At which strain along [001] under uniaxial stress does the band gap of LiGaO2 (P4/mmm) reach 2.94 eV, within 0.03 eV? We answer this with GLLB-SC calculations in GPAW. Before these calculations, all structures were relaxed with PBE. The available runs cover -3, -2, -1 and 0 %, and no other settings.

We start at -1 % and get 2.75 eV. The value lies below the target, and one run alone does not show the direction. So we also calculate at -3 % and get 3.10 eV.

The linear estimate from the last two runs is about -2.1 %. Of the available settings, -2 % is nearest. It gives 2.92 eV. This lies within the tolerance of the target, so no further runs are needed.